### Search among crystals of space group I4mm that contain germanium for a prescribed formation energy

From a set of 11 crystals of space group I4mm that contain germanium, a crystal with a formation energy of -0.2923 eV/atom, within 0.0400 eV/atom, is to be found by successive PBEsol calculations with VASP 6.6.1. The following table gives the mean atomic mass of each candidate, which is known in advance.

| candidate | mean atomic mass (u) |
|---|---|
| HfGeN2O | 59.0 |
| Ge4PbTe2Se3 | 99.0 |
| CdRhGe3 | 86.6 |
| NaPtGe3 | 87.2 |
| EuIrGe3 | 112.4 |
| TaW2MoSi6Ge2 | 79.9 |
| Ta2VWSi6Ge2 | 75.9 |
| NbW2Si3Ge3 | 84.7 |
| Zr4Ag4Si3Ge5 | 77.7 |
| Sr3HfGeO7 | 52.2 |
| Ta3NbGe4Bi2Sb2 | 132.3 |

Candidates are selected on the basis that, for crystals of space group I4mm that contain germanium, earlier results mostly link a higher mean atomic mass with a higher formation energy.

The first candidate, TaW2MoSi6Ge2, yields a formation energy of -0.3959 eV/atom. As the result is too low, NbW2Si3Ge3 is calculated next, its mean atomic mass of 84.7 u being higher. It yields -0.2971 eV/atom. This result is within the tolerance, so this crystal was identified as the one sought.